### Exercise: setting the minimum direct gap of Na2O (antifluorite) by changing the pressure

At which pressure does the minimum direct gap of Na2O (antifluorite) reach 2.43 eV, within 0.02 eV? We answer this with PBEsol calculations in Quantum ESPRESSO. The settings you can choose from are 0, 2.5, 5 and 7.5 GPa, and nothing in between can be run.

The calculation at 0 GPa comes out at 1.95 eV. Our first run sat at the end of the range of settings, and its value came out too low. Only settings on one side remain, so we try 2.5 GPa next, which gives 2.13 eV. From a straight line through the last two points, the target should lie near 6.7 GPa. The closest setting we can use is 7.5 GPa, and there the result is 2.43 eV. That meets the target of 2.43 eV within the tolerance, and the search ends.